At which thickness of a film with (001) faces does the mean nearest-neighbour distance of SrSi2 (P4_132) reach 2.6398 Å, within 0.0008 Å? This is answered with PET-OMAD-S calculations in UPET. The available settings are 4.9, 6.6, 8.2 and 9.8 Å. Runs at other values are not possible.

Run 1 is at 4.9 Å. It gives 2.6244 Å.

First run: extreme setting, value too low. Only the settings on one side remain, so 8.2 Å comes next. Result: 2.6339 Å.

The value came closer but is still short of the target, so we continue to 9.8 Å and get 2.6399 Å.

The result falls within the tolerance. No further runs are needed.